This study searches 14 crystals that contain lithium for a density of 2.0 g/cm³ within 0.1 g/cm³. Each candidate is evaluated in turn with PBEsol as implemented in VASP.

The mean atomic mass, already known for every candidate, is listed below.

<table>
<tr><th>candidate</th><th>mean atomic mass (u)</th></tr>
<tr><td>SrLi4Se2I2 (P4/mmm)</td><td>58.57</td></tr>
<tr><td>LiBiS2 (R-3m)</td><td>70.01</td></tr>
<tr><td>LiNiO2 (R-3m)</td><td>24.41</td></tr>
<tr><td>Li2Y (cubic Laves)</td><td>34.26</td></tr>
<tr><td>Li4BrCl3 (Pm-3m)</td><td>26.75</td></tr>
<tr><td>LiAgF2 (I-42d)</td><td>38.20</td></tr>
<tr><td>Li5SbO (F-43m)</td><td>24.64</td></tr>
<tr><td>LiC (Immm)</td><td>9.48</td></tr>
<tr><td>Li4SiSnSb4 (Amm2)</td><td>66.16</td></tr>
<tr><td>Li2VCo3O8 (R-3m)</td><td>26.40</td></tr>
<tr><td>Li2Cd2PN (R3m)</td><td>47.28</td></tr>
<tr><td>Li4AgAuSb2 (P-4m2)</td><td>72.02</td></tr>
<tr><td>BaLi2MgP2O8 (P-3m1)</td><td>26.10</td></tr>
<tr><td>Li2CO3 (P2_1/m)</td><td>12.31</td></tr>
</table>

The choice of candidates is guided by the observation, from earlier results for crystals that contain lithium, that a higher mean atomic mass tends to coincide with a higher density.

For the first candidate, Li4BrCl3, the calculated density is 2.6 g/cm³. The result is above the target, so LiNiO2, with a lower mean atomic mass of 24.41 u, is calculated next and gives 4.9 g/cm³. Contrary to expectation, LiNiO2 takes the result further from the target. The mean atomic mass is thus not all that matters, and the search proceeds. Since the result lies above the target, the next candidate should have a lower mean atomic mass. The choice is LiC (9.48 u), giving 1.4 g/cm³. Joining the two most recent results with a straight line indicates a mean atomic mass of roughly 12.04 u. Li2CO3, at 12.31 u, is the closest remaining choice and returns 2.0 g/cm³. As this matches the target within the tolerance, the crystal sought has been found and the search terminates.